Calculations with PBEsol, carried out in VASP for one candidate after another, are used to find which of 8 crystals that contain lanthanum has a density of 5.47 g/cm³ within 0.10 g/cm³. As a guide, the known mean atomic mass of each candidate is collected in the table that follows.

| candidate | structure | mean atomic mass (u) |
|---|---|---|
| RbLaPdO3 | Imm2 | 63.1 |
| La5AlO9 | R3 | 57.7 |
| LaTaO4 | Pmn2_1 | 64.0 |
| NaLaTiNbO6 | F-43m | 39.9 |
| KLaTi2O6 | Pmm2 | 37.0 |
| LaLu2YO6 | R32 | 67.4 |
| LaYO3 | C2/m | 55.2 |
| LaPt3 | Cu3Au type | 181.0 |

Earlier results for crystals that contain lanthanum show that those with a higher mean atomic mass mostly have a higher density. This trend guides the choice of candidates.

Calculated first, La5AlO9 has a density of 6.19 g/cm³. The result lies above the target. The next candidate therefore has a lower mean atomic mass, namely LaYO3 at 55.2 u, and gives 6.24 g/cm³. Contrary to the rule of thumb, LaYO3 lies further from the target than the previous candidate. The mean atomic mass alone does not decide the outcome, and the search goes on. With the last value too high, NaLaTiNbO6 is taken next, as its mean atomic mass (39.9 u) is lower. The calculation yields 5.48 g/cm³. The crystal sought is therefore this one, found within the tolerance of the target after three runs.